**Finding the shear strain between [11-20] and [1-100] that gives Al3SbAs2 (P3m1) a chosen band gap**

At which shear strain between [11-20] and [1-100] does the band gap of Al3SbAs2 (P3m1) reach 0.756 eV, within 0.020 eV? Calculations with G0W0@LDA in ABINIT answer this. The structures were relaxed with a different method, PBE, before these calculations. Only 0, +2.25, +4.5 and +6.75 % are possible as settings for the runs.

The search starts at 0 %. The result is 0.993 eV. The first run used a setting at one end of the range, and its result was too high. Only settings on one side of it remain. The next run uses +4.5 % and gives 0.742 eV.

This is within tolerance: 0.742 eV at +4.5 %. The search stops here, after two runs. Between the runs, the value would be exactly 0.756 eV at about +4.25 %, by interpolation.